At which strain along [001] under uniaxial stress does the minimum direct gap of FeSe2 (Pnnm) reach 0.924 eV, within 0.004 eV? Calculations with LDA in GPAW answer the question. Calculations are available only at -2, -1, 0, +1 and +2 %.

A first run at 0 % yields 0.911 eV. As the value falls short of the target and the direction is not yet known, the next run is at +2 %. It gives 0.938 eV. The last two runs, joined by a straight line, point to about +1.0 %. The nearest setting on offer is +1 %. It gives 0.925 eV. This meets the target: at +1 % the value is 0.925 eV, close enough to 0.924 eV. The search took three runs.

Each of the runs described so far appears in the table below, in the order in which it was carried out.

```
strain (%),minimum direct gap (eV)
0,0.911
2,0.938
1,0.925
```